For CoNi2Pd3Si3 (I-4m2), what pressure gives a lattice parameter c of 16.205 Å within 0.020 Å? Calculations with PBEsol, done in Quantum ESPRESSO 7.5, will tell us. The calculations can only be run at the following settings: 0, 3, 6 and 12 GPa.

To start, we try 3 GPa, which gives 16.435 Å.

The result so far is too high. Since pressure usually shortens the lattice parameters, the next setting should lie on the side that corrects this, so we ran 6 GPa, which gave 16.349 Å.

The last two runs define a straight line, and it meets the target at about 11.0 GPa. Since 12 GPa is the nearest setting we can use, we run there and find 16.200 Å.

The value is within the tolerance, which completes the search after three runs.